**Selecting from films with (110) faces by their electron affinities**

Among 8 films with (110) faces, we look for one whose electron affinity comes to 3.803 eV, allowing 0.100 eV. The electron affinity is obtained with RPBE in SIESTA, candidate by candidate. For every candidate the mean nearest-neighbour distance is already known from earlier calculations. The table below collects these values.

| candidate | crystal structure | film | mean nearest-neighbour distance (Å) |
|---|---|---|---|
| BSb(110) | zinc blende | 3.7 Å | 2.2316 |
| LuN(110) | rock salt | 10.1 Å | 2.2569 |
| KNaAu2(110) | P4/mmm | 5.3 Å | 3.1463 |
| AlN(110) | zinc blende | 4.7 Å | 1.8427 |
| TiO2(110) | rutile | 9.9 Å | 1.9111 |
| SiGeO4(110) | I4_1md | 8.6 Å | 1.7946 |
| Sn4PbTe5(110) | I4/mmm | 6.4 Å | 3.0187 |
| ZrSiO4(110) | I4_1/amd | 4.7 Å | 1.7547 |

In the search that follows, one guide is the trend seen earlier for films with (110) faces: where the mean nearest-neighbour distance is larger, the electron affinity is mostly smaller.

For SiGeO4(110), the first candidate, the calculation gives 5.783 eV.

The result lies above the target. The next candidate therefore has a larger mean nearest-neighbour distance, namely LuN(110) at 2.2569 Å, and gives 2.022 eV.

According to a straight line through the two most recent results, the target corresponds to a mean nearest-neighbour distance of about 2.0380 Å. Of the crystals not yet calculated, TiO2(110), with 1.9111 Å, lies nearest, and it gives 5.731 eV.

A linear estimate from the two latest results places the target near a mean nearest-neighbour distance of 2.0909 Å. Among the remaining candidates, BSb(110) (2.2316 Å) is closest, and its result is 3.804 eV.

This crystal is the one sought, and the search ends after four runs.